The target is a lattice parameter a of 7.7366 Å for TiTaGe2O6 (Fm-3m), within 0.0090 Å. We calculate with PBEsol in GPAW to locate the pressure that gives it. Runs are available at 0, 4, 8 and 16 GPa and at no other setting.

At 0 GPa, the first calculation yields 7.8326 Å. With the value too high, the study turns to the side that the physics favours, because pressure usually shortens the lattice parameters. It runs 4 GPa and obtains 7.7829 Å. A straight line through the two latest points meets the target near 7.7 GPa. At 8 GPa, the closest available setting, we obtain 7.7369 Å. The result lies within the tolerance, which ends the search after three runs.

The table that follows summarizes the runs above, ordered as we make them.

| pressure (GPa) | a (Å) |
|---|---|
| 0 | 7.8326 |
| 4 | 7.7829 |
| 8 | 7.7369 |